This record addresses the following question: at which pressure does the band gap of BeSe (zinc blende) reach 3.76 eV, within 0.02 eV? The answer is determined by calculations with TASK in GPAW. The crystal structures were relaxed beforehand with PBEsol. Results exist for the settings 0, 3, 6 and 12 GPa only. Intermediate settings were not computed.

The search begins at 0 GPa, where the result is 3.92 eV. A value that is too high at the outermost setting leaves only one direction open. This was the outcome of the first run, and the search continued with 6 GPa, which gave 3.71 eV.

Since the target falls between the values at 0 GPa and 6 GPa, 3 GPa is chosen next, yielding 3.82 eV. No setting meets the tolerance. The target of 3.76 eV lies between the results for the neighbouring settings 3 GPa and 6 GPa, but neither is close enough. The closer of the two is 6 GPa, with 3.71 eV. A straight line between the two results reaches the target at about 4.6 GPa.